# Finding the share of Na replaced by Li that gives Na2O (antifluorite) a set lattice parameter a

The share of Na replaced by Li is sought at which the lattice parameter a of Na2O (antifluorite) comes to 5.33 Å (tolerance 0.05 Å). Method: PBEsol in VASP. Runs are possible only at 0, 25, 50, 87.5 and 100 %.

At 87.5 %: 4.74 Å.

Too low, but which way to go is not yet known. At 25 %: 5.36 Å. This lies within the tolerance. Done after two runs.